**Volume per atom of Pt3Se5S (P3m1) as a function of biaxial strain in the (0001) plane**

The question here is at which biaxial strain in the (0001) plane the volume per atom of Pt3Se5S (P3m1) reaches 20.377 Å³, within 0.010 Å³. We answer it with calculations using rev-vdW-DF2 in VASP. Calculations are available only at the following settings: 0, +1, +2 and +3 %.

We start at 0 %, which gives 20.151 Å³. At this point the result is too low. It is known that stretching a crystal usually gives it more volume. The search therefore continues with +1 %, and the value becomes 20.207 Å³.

We are closer but not yet there, so the next run goes further, to +2 %, and gives 20.282 Å³. A straight line through the last two runs reaches the target at about +3.3 %. The nearest setting available is +3 %, which gives 20.376 Å³. The result lies within the tolerance, and no further runs are needed.